For HfO2 (P2_1/c), the question is which thickness of a film with (001) faces yields a mean nearest-neighbour distance of 2.029 Å, within 0.002 Å. The answer is sought through PBE calculations performed with the unnamed plane-wave code. The admissible settings are limited to 5.3, 7.9, 10.6 and 13.2 Å.

A first calculation is made at 7.9 Å, with the result 1.998 Å.

The first value lies below the target. To determine which way to proceed, a second calculation is made at 13.2 Å, giving 2.029 Å. The target is thereby reached within the tolerance, which ends the search after a total of two runs.